For SnS2 (single layer), we vary the share of Sn replaced by Nb and calculate the mean nearest-neighbour distance with r2SCAN in the unnamed plane-wave code until it meets 2.499 Å, within 0.004 Å. The search is limited to the settings 0, 25, 50, 75 and 100 %.

We start at 25 % and obtain 2.529 Å. To find the direction after a result above the target, we run at 0 % and obtain 2.575 Å. The last two runs, joined by a straight line, point to roughly 41 %. At 50 %, the nearest available setting, the result is 2.501 Å. With the result inside the tolerance around the target of 2.499 Å, the search finishes after three runs.

The table below gives each run in turn, in the order in which it was made.

| share replaced (%) | mean nearest-neighbour distance (Å) |
|---|---|
| 25 | 2.529 |
| 0 | 2.575 |
| 50 | 2.501 |